Finding a crystal with a given Young's modulus among crystals of space group Pm-3m that contain nitrogen

Among 10 crystals of space group Pm-3m that contain nitrogen, which one has a Young's modulus close to 494.6 GPa? We accept anything within 10.0 GPa. Each run is a PBEsol calculation in the unnamed code. The table below lists the volume per atom for each candidate. These values come from earlier calculations.

| candidate | volume per atom (Å³) |
|---|---|
| Ni4N | 9.913 |
| Hf3VN4 | 10.897 |
| Hf3InN4 | 11.847 |
| Th3YN4 | 16.306 |
| Y3CdN | 21.690 |
| Hf3CdN4 | 11.765 |
| Ti4C3N | 9.725 |
| Nb4C3N | 10.889 |
| Sc3InN4 | 11.531 |
| La3ScN | 26.329 |

We can lean on earlier results for crystals of space group Pm-3m that contain nitrogen. In those, the Young's modulus is mostly lower where the volume per atom is larger. So we pick candidates with that in mind.

1. First up is Sc3InN4, which gives 341.9 GPa.
2. We fell short. So we pick Ti4C3N, which has a smaller volume per atom of 9.725 Å³. The result is 499.3 GPa.

This is close enough to 494.6 GPa. So this crystal is the one we wanted.